## Looking for the right electronic permittivity among crystals of space group I4/mmm that contain oxygen

The search here runs through 12 crystals of space group I4/mmm that contain oxygen, looking for an electronic permittivity of 3.80 within 0.08. Each candidate is calculated in turn with r2SCAN, using the unnamed plane-wave code. Earlier calculations already give the minimum direct gap of each candidate, as the table shows.

| candidate | minimum direct gap (eV) |
|---|---|
| BaO2 | 2.69 |
| Cd2SiO4 | 2.67 |
| Ba2SnO4 | 3.79 |
| Ba2SiO4 | 3.69 |
| Zr2N2O | 2.39 |
| Sr2TiO4 | 2.59 |
| Ba2PbO4 | 2.24 |
| SrO2 | 3.48 |
| Ba2HfO4 | 4.04 |
| Ca2SiO4 | 5.71 |
| Ba2ZrO4 | 3.77 |
| Ca4As2O | 1.82 |

For crystals of space group I4/mmm that contain oxygen, earlier calculations suggest that the electronic permittivity is mostly lower when the minimum direct gap is larger. The choice of candidates follows that trend.

A calculation for Cd2SiO4 opens the search and yields 4.40.

Above the target, then. Next in line is SrO2, chosen for its larger minimum direct gap of 3.48 eV, and it gives 3.10.

A linear estimate aims at a minimum direct gap of about 3.04 eV, and BaO2, at 2.69 eV, is the nearest candidate remaining. It gives 3.36.

In the end, no crystal turned up. Between 2.67 eV and 2.69 eV is where the minimum direct gap of the sought crystal ought to fall, according to both the rule behind the search and the values obtained so far, but every candidate not yet tried lies outside that band. The best near miss was BaO2, at 3.36.